## Picking a crystal with a set density from crystals that contain nickel

Here the task is to pick, out of 9 crystals that contain nickel, one whose density is 5.8 g/cm³, within 0.1 g/cm³. Each candidate is run separately with LAK in VASP.

The table lists the known mean atomic mass for each candidate.

```
candidate       structure  mean atomic mass (u)
CoNiSi4            P4/mmm                 38.33
Ti2NbNi2Si3            Pm                 48.79
Ni5SiAs            P4/mmm                 56.64
Co3NiSi8            Pm-3m                 38.35
Co2Ni3Si10         I4/mmm                 38.32
NiSi2            fluorite                 38.29
Ni2Pt2SiGe           P4mm                101.38
NbNiSi       half-Heusler                 59.89
TiNi            CsCl type                 53.28
```

Going by earlier results for crystals that contain nickel, those with a higher mean atomic mass mostly have a higher density. This guides which one to try. First up is Co2Ni3Si10, which gives 4.9 g/cm³. Too low. Moving to a higher mean atomic mass, the next candidate is Ti2NbNi2Si3 at 48.79 u, giving 5.6 g/cm³. Based on a straight line through the previous two results, a mean atomic mass of about 51.78 u should do it. That makes TiNi (53.28 u) the best choice left, and it gives 6.4 g/cm³. So the search ends without a match. Going by the results so far and the rule that guided the search, the crystal we want should have a mean atomic mass between 48.79 u and 53.28 u, but none of the untried candidates lies in that window. The closest I got was Ti2NbNi2Si3, at 5.6 g/cm³.